### Crystals that contain strontium and the search for a wanted formation energy

The task is to find, among 15 crystals that contain strontium, a crystal with a formation energy of −2.967 eV/atom within 0.100 eV/atom. We use PBE in Quantum ESPRESSO and treat the candidates one by one. The table below lists the mean nearest-neighbour distance for every candidate, taken from earlier calculations.

```
candidate,mean nearest-neighbour distance (Å)
SrTiBePb2 (P4/nmm),2.8564
SrPt2As2 (P4/nmm),2.7143
SrYGaO4 (I4mm),2.0765
BaSr2Sn3O9 (P-3m1),2.2208
SrHfSb2S2 (P4mm),2.7612
Sr2HfTiO6 (P4mm),2.0966
Sr2Cd5Ni5 (P-6m2),2.6886
Sr2ZrTiO6 (P4mm),2.1090
Ba2SrTi4PbO12 (Cm),2.0389
Sr3CrN3 (P6_3/m),2.1330
Sr2TiSnO6 (Amm2),2.0892
SrCaTiFeO6 (F-43m),2.0506
BaSr2PbO (P4/mmm),2.8668
SrCaZr2O6 (Imm2),2.1656
Sr3HfTi2O9 (P4/mmm),2.1414
```

The choice of candidates draws on earlier results for crystals that contain strontium: within this group, a higher formation energy mostly accompanies a larger mean nearest-neighbour distance.

For Sr3CrN3, our first candidate, the calculation yields −0.848 eV/atom.

Too high a value calls for a smaller mean nearest-neighbour distance. With 2.0389 Å, Ba2SrTi4PbO12 fits, and its calculation yields −2.913 eV/atom.

The result meets the target of −2.967 eV/atom, so this crystal is the one sought.